SnO2 (Pbcn): setting the lattice parameter c by share of O replaced by S

For SnO2 (Pbcn), the question is which share of O replaced by S gives a lattice parameter c of 5.9352 Å, to within 0.0600 Å. It is answered with PBE calculations in the unnamed plane-wave code. No settings other than 0, 37.5, 50, 87.5 and 100 % are available for calculation.

A first run at 100 % yields 6.4336 Å. Too high at the first, end-of-range setting. That leaves settings on one side only. The next, 50 %, gives 5.9045 Å. This is within the tolerance, so the search ends. For exactly 5.9352 Å, interpolation between the runs gives a setting of about 52.9 %.